Searching among films that contain oxygen for a crystal with a chosen electron affinity

Among 8 films that contain oxygen, one with an electron affinity of 4.386 eV within 0.060 eV is sought. The calculations use vdW-DF-C09 in SIESTA 5.4.2, one candidate at a time. These results rest on structures relaxed earlier with PBE. Earlier calculations already provide band gap for all candidates, summarised in this table.

\begin{tabular}{lrrr}
\hline
candidate & crystal structure & film & band gap (eV) \\
\hline
CdSn2O3(100) & C2/m & 13.7 Å & 1.2 \\
Cu2O(111) & Pn-3m & 10.0 Å & 0.5 \\
ZrHfO4(100) & I-4m2 & 4.0 Å & 4.4 \\
LaTaO4(010) & Cmc2\_1 & 7.5 Å & 3.2 \\
MgSiO3(001) & – & 7 Å, O at the surface & 3.2 \\
Mg3Si3S2O7(001) & – & 7 Å, S at the surface & 1.6 \\
BaFe2P2O8(100) & P-1 & 4.0 Å & 0.7 \\
TaNO(001) & P2\_1/c & 5.2 Å & 1.7 \\
\hline
\end{tabular}

For films that contain oxygen, earlier results indicate that electron affinity mostly falls where band gap is larger. The search uses this to pick candidates.

The search begins with ZrHfO4(100), which gives 2.854 eV.

Since the result is too low, Mg3Si3S2O7(001) is chosen next for its smaller band gap of 1.6 eV, and it gives 4.362 eV.

The search is complete after two runs, since this crystal meets the target.